Task: among 11 crystals of three elements, find one with a basal-plane lattice thermal conductivity at 300 K of 19.3 W/(m K) ± 2.0 W/(m K). Candidates are calculated one by one with PBEsol in Quantum ESPRESSO 7.5.

The transverse speed of sound of each candidate, taken from earlier calculations, is listed below.

```
candidate          transverse speed of sound (km/s)
LiBeP (P4/nmm)                                 4.72
RbYS2 (R-3m)                                   2.77
CaMgO2 (R-3m)                                  4.97
B3AsN2 (I-4m2)                                 6.95
NaTlO2 (R-3m)                                  2.29
NaNbS2 (P6_3/mmc)                              3.51
CdZnS2 (P-4m2)                                 2.29
CaCd2P2 (P-3m1)                                2.75
CaSiO3 (R-3c)                                  3.51
ZnGeN2 (I-42d)                                 4.00
YOF (R-3m)                                     3.57
```

In earlier results for crystals of three elements, the basal-plane lattice thermal conductivity at 300 K is mostly higher where the transverse speed of sound is higher. This was taken as a guide for the search among crystals of three elements. The search begins with RbYS2, which gives 4.6 W/(m K). To raise the value, NaNbS2 is calculated (transverse speed of sound 3.51 km/s, higher): 18.7 W/(m K). Target reached by NaNbS2 (18.7 W/(m K)). The search ends after two runs.